Calculations with rev-vdW-DF2 in CP2K 2026.2 are used to find the biaxial strain in the (0001) plane at which the in-plane stress of Ge2Sb2Te5 (P-3m1) equals -1.9 GPa to within 0.2 GPa. Within this work, runs are possible at -3, -1.5, +1.5 and +3 % and at no other settings.

The first run, at -3 %, gives -2.4 GPa.

It is known that more stretching needs more tensile stress. With the present value too low, the next run therefore uses -1.5 %, which yields -1.2 GPa.

Neither of the adjacent settings -3 % and -1.5 % meets the tolerance, although the target of -1.9 GPa lies between their results. The closest result belongs to -3 %, with -2.4 GPa. A linear estimate between the two puts the crossing at roughly -2.4 %.